Finding the biaxial strain in the (0001) plane at which ZnGeN2 (R-3m) reaches a set Young's modulus

The task is to find the biaxial strain in the (0001) plane at which ZnGeN2 (R-3m) has a Young's modulus of 284 GPa, within 5 GPa. The runs use PBEsol in Quantum ESPRESSO. Results can be obtained for -2.4, -1.2, 0, +1.2 and +2.4 %, and for no other settings.

To begin, 0 % is tried, giving 264 GPa. Since the value is too low and a single run gives no direction, a second run follows at -1.2 %, with 287 GPa.

This is within the tolerance, so the search ends here. An interpolation between the runs puts exactly 284 GPa at about -1.04 %.